The minimum direct gap is to be 2.45 eV, within 0.10 eV, for one of 13 crystals that contain silicon. Candidates are calculated singly with LDA, using GPAW.

From earlier calculations, the formation energies of the candidates are as follows.

```
candidate              formation energy (eV/atom)
HfSiC2 (P6_3mc)                            -0.005
CdSiAs2 (I-42d)                            -0.100
Si2Ge3Sn (Imm2)                             0.043
SiGe2C3 (P3m1)                              0.276
ZrSi5N8 (Pm)                               -1.336
Si3SnO8 (P3m1)                             -2.566
SiPbC2 (P-4m2)                              0.729
MgSi2GeO6 (R3)                             -2.615
SiGeS4 (I-4)                               -0.578
ZrSi5C6 (P3m1)                             -0.124
Si5GeC6 (P3m1)                             -0.140
TiPtSi (half-Heusler)                      -0.978
SiO2 (P3_121)                              -3.044
```

Among crystals that contain silicon, a higher formation energy has mostly gone with a smaller minimum direct gap in earlier results, and we use this to choose.

1. We begin with ZrSi5N8, which gives 2.72 eV.
2. The value is too high. Moving to a higher formation energy, SiGeS4 (-0.578 eV/atom) gives 2.43 eV.

We have found the crystal matching 2.45 eV, after two runs.